This entry finds the biaxial strain in the (001) plane at which the volume per atom of SiC7 (P-43m) reaches 7.19 Å³, within 0.01 Å³. Calculations with PBE in ABINIT 10.8.3 supply each value. Only the settings 0, +0.8, +1.6 and +2.4 % are available for this search.

At +0.8 %, the first calculation gives 7.01 Å³. So far the result is too low, and stretching a crystal usually gives it more volume. The next run therefore uses +2.4 % and yields 7.19 Å³. The value falls within the tolerance of the target, which ends the search.